This entry looks for a formation energy of -0.913 eV/atom, to within 0.090 eV/atom, among 15 crystals that contain gallium, calculating one candidate at a time with MACE-MPA-0 in MACE. The table below collects the volume per atom of each candidate, known from previous calculations.

| candidate | volume per atom (Å³) |
|---|---|
| Li8AlGaIn4As2 (C2/m) | 17.948 |
| AlGa3Sb2As2 (R3m) | 26.780 |
| Al4GaIn3O12 (R3) | 10.280 |
| AlGaInP3 (Imm2) | 22.654 |
| Al3GaAsP3 (Pmm2) | 21.359 |
| GaCu2BiO4 (P-3m1) | 14.221 |
| GaSe (I4/mcm) | 24.307 |
| GaIn3SbAs3 (Pmm2) | 29.729 |
| GaInSb2 (P-4m2) | 32.859 |
| LaGa3B4O12 (R32) | 10.222 |
| NaGaO2 (P4/mmm) | 10.319 |
| Ga3SbN2 (P3m1) | 17.054 |
| Mn2GaInNi4 (R-3m) | 13.167 |
| Al3GaIn3Sb7 (R3m) | 32.451 |
| Al3GaPN3 (P3m1) | 12.752 |

Previous data on crystals that contain gallium link a larger volume per atom to a higher formation energy in most cases, and that steers which candidate comes next.

1. The search starts with GaSe, whose formation energy comes out at -0.452 eV/atom.
2. Above target, so the next pick is Li8AlGaIn4As2, whose volume per atom, 17.948 Å³, is smaller. Result: -0.302 eV/atom.
3. So the rule of thumb fails for Li8AlGaIn4As2, whose result moved away from the target. Other factors besides volume per atom are at work, and the search continues. With the value too high, Al3GaPN3 comes next for its smaller volume per atom of 12.752 Å³, and it gives -0.969 eV/atom.

This is the crystal we were looking for, so the search stops here.